The task is to identify, among 12 crystals of space group R3m that contain sulfur, a crystal whose entropy at 298 K equals 22 J/(K·mol of atoms) within 1 J/(K·mol of atoms). Calculations are performed with PET-OMAD-S in UPET for one candidate at a time. Values of the mean nearest-neighbour distance from earlier calculations are available for all candidates and are listed below.

```
candidate  mean nearest-neighbour distance (Å)
Cd2TeS                                    2.60
ZnHgS2                                    2.37
NiS                                       2.21
GeSnSeS                                   2.72
Zn2TeS                                    2.40
BeHgS2                                    2.19
MgCdS2                                    2.46
CdHgS2                                    2.53
MgHgS2                                    2.47
ZnCdSeS                                   2.40
CdZnS2                                    2.37
ZnBeS2                                    2.15
```

For crystals of space group R3m that contain sulfur, earlier results indicate that a larger mean nearest-neighbour distance mostly comes with a higher entropy at 298 K, so the next candidate is picked accordingly.

1. We begin with CdHgS2, and the calculation gives 40 J/(K·mol of atoms).
2. The result is above the target, so we continue with BeHgS2, a candidate with a smaller mean nearest-neighbour distance (2.19 Å), and obtain 30 J/(K·mol of atoms).
3. Because the last result is too high, we move to ZnBeS2, whose mean nearest-neighbour distance of 2.15 Å is smaller. The calculation yields 22 J/(K·mol of atoms).

This lies within the tolerance around the target of 22 J/(K·mol of atoms), so this crystal is the one sought, found after three runs.